### Finding the biaxial strain in the (001) plane that gives Rb2S (antifluorite) the wanted minimum direct gap

At which biaxial strain in the (001) plane does the minimum direct gap of Rb2S (antifluorite) reach 2.53 eV, within 0.01 eV? I ran PBEsol calculations in Quantum ESPRESSO 7.5 to find out. The runs are limited to the following settings: -1.6, -0.8, 0, +0.8 and +1.6 %.

Run 1 at 0 % comes out at 2.46 eV. That's too low, and one run doesn't show which way to go, so the next is at -0.8 %. It gives 2.50 eV. Drawing a straight line through the last two results puts the target near -1.40 %. I ran the nearest setting, -1.6 %, and got 2.53 eV. That is within the tolerance, so the search stops here.